We determine the biaxial strain in the (001) plane at which the density of ZrTiO4 (Cmmm) reaches 4.86 g/cm³ to within 0.01 g/cm³, using PET-OMAD-S calculations performed with UPET 0.3.1. The set of settings at which runs were possible comprises -0.5, 0, +0.5 and +1 % and no others.

An initial calculation at 0 % yields 4.89 g/cm³. The current value is too high. As stretching a crystal usually lowers its density, the appropriate next setting is +0.5 %, for which the calculation returned 4.86 g/cm³. This falls within the tolerance, and the search is accordingly concluded.